We want to find the biaxial strain in the (001) plane at which AlCuSe2 (I-42d) has a volume per atom of 21.31 Å³, allowing 0.03 Å³ either way. Each run is a calculation with PET-OMAD-S in UPET. Runs are available at -1.5, 0, +1.5 and +3 % and at no other settings.

We start at -1.5 % and get 21.06 Å³. The value so far is too low. We know that stretching a crystal usually gives it more volume, so the next setting to try is +1.5 %. It gives 21.50 Å³. The straight line through our last two points crosses the target near +0.2 %. Running at 0 %, the closest setting, gives 21.29 Å³. This is within the tolerance of the target, so the search ends here after three runs.